Dependence of the lattice parameter a of NbC (rock salt) on the pressure

At what pressure does the lattice parameter a of NbC (rock salt) come to 4.437 Å, within 0.002 Å? To find out, calculations were run with PBEsol in Quantum ESPRESSO. Calculations are available only at the settings 0, 2.5, 5 and 7.5 GPa.

The first run, at 0 GPa, gives 4.447 Å. At this stage the value was too high. It is known that pressure usually shortens the lattice parameters. The search therefore turned to 5 GPa, and the result was 4.425 Å.

The last two results, joined by a straight line, point to about 2.3 GPa. Since the nearest available setting is 2.5 GPa, the next run is made there. It gives 4.436 Å. That result is within the tolerance, and the search is complete after three runs.